For FePt (P4/mmm), the pressure giving a volume per atom of 14.07 Å³, within 0.04 Å³, was sought. The runs used PET-OMat-S in UPET. Runs were available for 0, 1.5, 3 and 6 GPa, and only for these.

The first run, at 0 GPa, gave 14.29 Å³.

The result up to this point was too high, and pressure lowers the volume per atom. The search accordingly moved to 1.5 GPa, where the value was 14.18 Å³.

A straight line through the last two runs reached the target at about 3.0 GPa. The nearest available setting was 3 GPa, which gave 14.07 Å³.

The search ended here, since the result was within the tolerance.